Finding the share of In replaced by Ga that gives In2HgSe4 (I-4) the wanted volume per atom

Our question is this: which share of In replaced by Ga brings the volume per atom of In2HgSe4 (I-4) to 30.6 Å³, to within 0.2 Å³? To find out, we run calculations with PET-OMat-S in UPET. We can only run the calculations at the following settings: 0, 25, 50, 75 and 100 %. Values in between are not available.

At 25 %, the first calculation gives 29.9 Å³. Since the value is too low and we do not yet know which way to go, we add a run at 75 %, which gives 28.2 Å³. Following a straight line through the last two runs, the target should be at about 4 %. So we try 0 %, the nearest available setting, and get 30.6 Å³. We have hit the target of 30.6 Å³ closely enough, so no more runs are needed. In total the search took three runs.